Finding a target mean nearest-neighbour distance in crystals of three elements

Goal: among 16 crystals of three elements, find one whose mean nearest-neighbour distance is 2.06 Å within 0.03 Å. Calculations use AM05 in VASP 6.6.1, one crystal at a time.

Known values of the mean atomic mass for the candidates:

| candidate | structure | mean atomic mass (u) |
|---|---|---|
| SnPb3Te4 | C2/m | 156.3 |
| CuScO2 | P6_3/mmc | 35.1 |
| ScNbSi4 | I4/mmm | 41.7 |
| BaMgAl3 | I-4m2 | 48.5 |
| HfWN2 | P4/mmm | 97.6 |
| TiTaMo2 | P4mm | 105.2 |
| Ru3Pb2Se2 | R-3m | 125.1 |
| TiNb2N3 | P-3m1 | 45.9 |
| AlWN2 | Imm2 | 59.7 |
| CuAgRu2 | P2/m | 93.4 |
| ZrGeO3 | P4mm | 42.4 |
| Ti2AlN | P6_3/mmc | 34.2 |
| InBSb2 | R3m | 92.3 |
| NbAsSe4 | Cmmm | 80.6 |
| ScAuGe | half-Heusler | 104.9 |
| Zn2SeS | P-4m2 | 60.4 |

We use a trend from earlier results for crystals of three elements: where the mean atomic mass is higher, the mean nearest-neighbour distance is mostly larger.

1. For TiNb2N3, the first candidate, the mean nearest-neighbour distance is 2.15 Å.
2. Above target. CuScO2 has a lower mean atomic mass, 35.1 u, and gives 1.89 Å.
3. A straight line through the last two results puts the target at a mean atomic mass of about 42.2 u. Of the remaining crystals, ZrGeO3 comes nearest (42.4 u). It gives 2.05 Å.

This crystal fits, and the search is done after three runs.